## Search among crystals of space group Pm that contain sulfur for a target band gap

The aim was to find which of 12 crystals of space group Pm that contain sulfur had a band gap of 1.417 eV, within 0.030 eV. The band gap was calculated for one candidate at a time with GLLB-SC in GPAW 26.7.0. The crystal structures had been relaxed with PBE+D3(BJ) before these calculations.

For all candidates, the mean atomic mass was known beforehand:

| candidate | mean atomic mass (u) |
|---|---|
| Sn4Se3S5 | 73 |
| Bi4Sb4Te3Se3S6 | 107 |
| PtSnSeS3 | 81 |
| WMoSe2S2 | 84 |
| Mo4Se3S5 | 65 |
| SbAs7S12 | 52 |
| W2Mo2Se3S5 | 80 |
| Al8Se5S3 | 44 |
| W3MoSe6S2 | 99 |
| ZrHfSeS3 | 74 |
| Mo4TeSe6S | 85 |
| Sn2SeS3 | 69 |

For crystals of space group Pm that contain sulfur, earlier results indicated that the band gap was mostly smaller when the mean atomic mass was higher. Candidates were picked on that basis. Candidate 1, Mo4TeSe6S, gave a band gap of 0.974 eV. Too low. A lower mean atomic mass was sought, and Sn2SeS3, at 69 u, gave 1.464 eV. A straight line through the last two results put the target at a mean atomic mass of about 71 u. Of the remaining candidates, Sn4Se3S5 came nearest (73 u) and gave 1.544 eV. Sn4Se3S5 did not follow the rule of thumb: its result moved away from the target. Factors besides the mean atomic mass played a part, and further candidates were calculated. Since the value exceeded the target, W2Mo2Se3S5 was chosen for its higher mean atomic mass of 80 u. Its result was 1.227 eV. The last two results, joined by a straight line, pointed to a mean atomic mass of about 76 u. Among the remaining crystals, ZrHfSeS3 was closest at 74 u, giving 1.431 eV. The result for ZrHfSeS3, 1.431 eV, met the target of 1.417 eV. The search ended after five runs.